Using GPAW 26.7.0 with PBE+D3(BJ), we look for the strain along [1-100] under uniaxial stress at which the volume per atom of NbW3SeS7 (P3m1) comes to 17.988 Å³, to within 0.020 Å³. Runs are possible only at -1, 0, +1 and +2 %.

With 0 % as the starting point, the value is 17.941 Å³. The value so far is too low. Since stretching a crystal usually gives it more volume, the next run moves to +2 %, which gives 18.178 Å³. Since 0 % and +2 % bracket the target, +1 % is tried next and yields 18.059 Å³. No setting meets the tolerance. The neighbouring settings 0 % and +1 % bracket the target of 17.988 Å³, but neither result lies close enough. Closest is 0 %, at 17.941 Å³. A straight line between the two results reaches the target at about +0.4 %.

The table gives every run in order of execution.

| strain (%) | volume per atom (Å³) |
|---|---|
| 0 | 17.941 |
| 2 | 18.178 |
| 1 | 18.059 |